Finding the pressure that gives BiSbTe3 (P2/m) a chosen density

Using SCAN+rVV10 in VASP 6.6.1, we will search for the pressure at which the density of BiSbTe3 (P2/m) comes to 7.32 g/cm³, allowing a deviation of 0.02 g/cm³. Before you choose, check which settings are available. The calculations exist only for 0, 0.5, 1 and 1.5 GPa.

The first calculation, at 0 GPa, gives 7.10 g/cm³. So far the value is too low. Since pressure raises the density, the next setting should lie on the side this points to, so we try 0.5 GPa. It gives 7.23 g/cm³.

Using a straight line through the two latest results, the estimate is about 0.85 GPa. The closest setting we can use is 1 GPa, and it yields 7.33 g/cm³. Here the result matches the target of 7.32 g/cm³ within the tolerance, and the search ends.